**Thickness of a film with (10-10) faces needed for a chosen mean nearest-neighbour distance in ZnO (wurtzite)**

Target: a mean nearest-neighbour distance of 1.8996 Å for ZnO (wurtzite), within 0.0030 Å. I vary the thickness of a film with (10-10) faces and calculate with PET-OMat-S, using UPET. Runs are possible at 5.7, 8.5, 11.4 and 14.2 Å only.

First run, at 14.2 Å: 1.9572 Å. Since the first run sat at an extreme setting and gave too high a value, only one direction is left to search. The next run used 11.4 Å. It gave 1.9458 Å. Right direction, but not far enough. I go on to 5.7 Å. It gives 1.8979 Å. This is close enough to 1.8996 Å. The search ends after three runs.